Screening crystals that contain antimony for a chosen value of the effective hole mass

Calculations with PBE+D3(BJ) in GPAW are used, one candidate at a time, to find which of 14 crystals that contain antimony has an effective hole mass of 2.5 mₑ to within 0.1 mₑ. From earlier calculations, the band gap is available for every candidate. These values appear in the table that follows.

| candidate | structure | band gap (eV) |
|---|---|---|
| NaNbSb2O6 | P4mm | 0.7 |
| BiSbI6 | R3 | 2.1 |
| BiSbSe2I2 | P2_1/m | 1.3 |
| SnSb2O6 | R3 | 1.3 |
| Nb2BiSbCl16 | C2 | 1.5 |
| Al3InSb2As2 | P-4m2 | 0.9 |
| ScSbTe2Se | Cm | 0.4 |
| NbSbCl8 | Cmmm | 0.8 |
| Sb4SeS3I4 | Pm | 1.4 |
| Sb2Br5Cl | Amm2 | 2.8 |
| ScSbTe2Se | P2_1/m | 0.6 |
| Bi2Sb2Te4SeS | Cm | 0.3 |
| Al3Ga3Sb3AsP2 | P31m | 0.3 |
| ZrSb2H2O6 | P-3m1 | 3.1 |

For crystals that contain antimony, earlier results indicate that a larger band gap usually comes with a larger effective hole mass. The search uses this as a guide.

The first candidate is BiSbI6, with an effective hole mass of 1.3 mₑ. Since the value is too low, a crystal with a larger band gap is chosen next. This is ZrSb2H2O6, with 3.1 eV, and it gives 2.5 mₑ. Since the result is close enough to the target of 2.5 mₑ, this is the crystal sought, found after two runs.